## Finding the strain along [001] under uniaxial stress that gives YSc4N5 (I4/mmm) a target mean nearest-neighbour distance

The goal is the strain along [001] under uniaxial stress that brings the mean nearest-neighbour distance of YSc4N5 (I4/mmm) to 2.2380 Å, within 0.0010 Å. We calculate with PBE in SIESTA 5.4.2. The data set contains runs at -1, -0.5, 0, +0.5 and +1 % only.

Starting at -0.5 %, the calculation gives 2.2249 Å.

The current value is too low, and stretching a crystal usually moves its atoms apart. The search therefore continues with +0.5 %, where it finds 2.2384 Å. With this result inside the tolerance, the search is complete.